## Setting biaxial strain in the (110) plane to obtain a target band gap for Bi2SeO2 (I4/mmm)

This search looked for the biaxial strain in the (110) plane that brought the band gap of Bi2SeO2 (I4/mmm) to 0.436 eV, with a tolerance of 0.008 eV, using vdW-DF-cx in Quantum ESPRESSO. Structural relaxation had been done earlier with PBEsol, and those structures were used as input. Calculations could be carried out only at 0, +1.2, +2.4 and +3.6 %.

At 0 %, the first run gave 0.485 eV. A value that was too high came from the first run, which had used the setting at the end of the range. The search therefore continued with +2.4 % on the only side left, and this run gave 0.415 eV. The last two runs, joined by a straight line, pointed to about +1.7 %. At +1.2 %, the closest available setting, the result was 0.453 eV. No available setting met the tolerance. Settings +1.2 % and +2.4 % were neighbours whose results bracketed the target of 0.436 eV, yet both fell outside the tolerance. The closest result, 0.453 eV, came from +1.2 %. Linear interpolation between them placed the target at about +1.7 %.

Each run from the steps above appears in the table below, listed in the order of execution.

```
strain (%)	band gap (eV)
0	0.485
2.4	0.415
1.2	0.453
```